**Finding the biaxial strain in the (0001) plane that gives InAgO2 (R-3m) a set elastic constant C12**

We calculate the elastic constant C12 of InAgO2 (R-3m) with PBEsol in Quantum ESPRESSO at several values of the biaxial strain in the (0001) plane until it equals 80.29 GPa within 0.60 GPa. The calculations can be run at -1, -0.5, 0, +0.5 and +1 % and at no other setting.

The first run, at +0.5 %, gives 71.06 GPa. This is too low. To find the direction, a second run at +1 % gives 68.25 GPa. A linear estimate puts the target at about -1.14 %, so -1 % is next and gives 80.09 GPa. The answer is -1 %, where the value is 80.09 GPa, found in three runs.

Here are the runs in the order they were carried out.

```
strain (%),C12 (GPa)
0.5,71.06
1,68.25
-1,80.09
```